**Finding the crystal among crystals of space group P4/mmm with the wanted volume per atom**

This search goes through 12 crystals of space group P4/mmm looking for a volume per atom of 14.50 Å³, within 0.10 Å³. We run rigid-ion Morse in LAMMPS on one candidate at a time. Here is the mean atomic mass of each candidate, which we already know:

```
candidate   mean atomic mass (u)
Sr2SiGeO6                     37
Ba2SrZr3O9                    52
Ca2ZrTiO6                     32
Mg2ZrTiO6                     28
CaZr2ZnO6                     38
Ba3Zr2TiO9                    52
Zr3GeO8                       40
Ba3Zr2SnO9                    57
Sr2ZrTiO6                     41
BaSr2Ge3O9                    45
Ba2ZrTiO6                     51
Ba2TiSnO6                     54
```

For crystals of space group P4/mmm, past results suggest that a larger volume per atom usually comes with a higher mean atomic mass. We pick candidates with that in mind.

Starting with Ba2TiSnO6, we get a volume per atom of 13.42 Å³.

The result is below the target, so the next pick has a higher mean atomic mass. That is Ba3Zr2SnO9, with 57 u, and it gives 14.55 Å³.

This crystal meets the target of 14.50 Å³, which completes the search.